Which of 11 crystals of space group R3m that contain sulfur has a Fermi velocity of 3.5 ×10⁵ m/s, within 0.2 ×10⁵ m/s? Candidates are calculated one at a time with PBEsol in GPAW 26.7.0.

For all candidates the mean atomic mass is known in advance. The values are:

| candidate | mean atomic mass (u) |
|---|---|
| MnFeSO | 39.7 |
| NaVS2 | 34.5 |
| MnCdSeS | 69.6 |
| PtPbTeS | 140.5 |
| GeSnCS | 58.9 |
| NaMoSO | 41.7 |
| ZnCuTeS | 72.1 |
| NbVCS | 47.0 |
| BiS3 | 76.3 |
| CuSbS2 | 62.4 |
| VAgS2 | 55.7 |

The choice was guided by earlier results for crystals of space group R3m that contain sulfur, in which a higher mean atomic mass mostly comes with a higher Fermi velocity.

For the first candidate, ZnCuTeS, the result is 4.9 ×10⁵ m/s.

Since the value is too high, the next candidate should have a lower mean atomic mass. NbVCS (47.0 u) is chosen and gives 3.5 ×10⁵ m/s.

The result matches the target of 3.5 ×10⁵ m/s, so this is the crystal sought. The search took two runs.